This memo records a search for the biaxial strain in the (0001) plane at which ZnO (wurtzite) reaches a density of 5.781 g/cm³, give or take 0.007 g/cm³. All runs use Tersoff in LAMMPS 22 Jul 2025. For this check, calculations are possible at -0.8, 0, +0.8 and +1.6 % only, and I cannot add intermediate settings.

My first setting was 0 %, which gives 5.730 g/cm³. It is known that stretching a crystal usually lowers its density. The value I have is too low, so I stepped to -0.8 % on the appropriate side and obtained 5.777 g/cm³. This is close enough to the target of 5.781 g/cm³, and the search ends after two runs.